## Picking one of the crystals that contain aluminium by its longitudinal speed of sound

We look for a crystal with a longitudinal speed of sound of 5.5 km/s, within 0.1 km/s. There are 11 crystals that contain aluminium to choose from. Each candidate is calculated on its own, with PBEsol in the unnamed code. Earlier calculations give the volume per atom of each candidate. The table lists them.

| candidate | structure | volume per atom (Å³) |
|---|---|---|
| TiAlCuW | F-43m | 14.42 |
| Al3Ni2Rh | P-3m1 | 12.30 |
| Al2Ga2SbAs3 | Amm2 | 24.23 |
| TiAlNiIr | P4mm | 13.28 |
| AlInS2 | C2/c | 23.28 |
| Al5AsN4 | I-4 | 12.26 |
| AlGaInP3 | P6_3mc | 21.92 |
| AlIn5As2P4 | Cm | 25.33 |
| AlGaIn2As4 | Cm | 25.30 |
| Al4NiPtIrRu | Pmmm | 13.08 |
| AlIn3S6 | R3 | 20.63 |

For crystals that contain aluminium, earlier results show that a larger volume per atom mostly goes with a lower longitudinal speed of sound. We use this to pick the next candidate.

The search begins with Al4NiPtIrRu, which gives 5.7 km/s.

Too high. We move to a larger volume per atom and choose TiAlNiIr, whose volume per atom is 13.28 Å³. The result is 5.5 km/s.

So this crystal is the one we wanted. We stop.